Which of 11 crystals of three elements has a mean nearest-neighbour distance of 2.89 Å, within 0.03 Å? We calculate the mean nearest-neighbour distance for one candidate at a time with optB88-vdW in SIESTA.

We already know the mean atomic mass of each candidate. The values follow.

| candidate | mean atomic mass (u) |
|---|---|
| Mn2TeSe (P-6m2) | 79 |
| Pt2SiGe (P2_1/m) | 123 |
| ZrMoN2 (R-3m) | 54 |
| WMoSe4 (P-6m2) | 99 |
| LiScO2 (P4_12_12) | 21 |
| Sn4Se3S5 (Pm) | 73 |
| GePbCl4 (R-3m) | 70 |
| AuTe2I (Pmma) | 145 |
| Hg3TeS2 (P3m1) | 132 |
| Mo4SeS (P-3m1) | 82 |
| SrCaF4 (R-3m) | 34 |

The search draws on earlier results for crystals of three elements, which show that a higher mean atomic mass mostly comes with a larger mean nearest-neighbour distance.

First, we calculate Mn2TeSe and obtain 2.75 Å.

Since the value is too low, the next choice is WMoSe4, with a higher mean atomic mass of 99 u. The calculation returns 2.57 Å.

The result for WMoSe4 moves away from the target, against the rule of thumb, so the mean atomic mass does not decide the outcome alone. The search continues. To bring the result up toward the target, we choose a higher mean atomic mass: AuTe2I with 145 u, giving 2.91 Å.

That identifies the crystal in question, which ends the search after three runs.